# Finding the strain along [0001] under uniaxial stress at which VInO3 (R3c) attains a target density

I searched for the strain along [0001] under uniaxial stress at which the calculated density of VInO3 (R3c) equals 6.495 g/cm³ within 0.007 g/cm³. All runs used PBEsol in Quantum ESPRESSO. Only a fixed set of settings could be run, namely -3.6, -2.4, -1.2 and 0 %.

My first calculation was made at -3.6 % and gave 6.548 g/cm³. It is known that stretching a crystal usually lowers its density. Because the current value was too high, this pointed to -2.4 % as the next setting, and the run there gave 6.511 g/cm³.

That step moved toward the target without reaching it. The next run, further on at 0 %, gave 6.442 g/cm³. The results at -2.4 % and 0 % enclose the target. A run at -1.2 %, between them, gave 6.475 g/cm³. This search found no suitable setting. For the neighbouring settings -2.4 % and -1.2 %, the results lie on either side of 6.495 g/cm³, each outside the tolerance. I take -2.4 %, at 6.511 g/cm³, as the closest, and linear interpolation suggests about -1.9 %.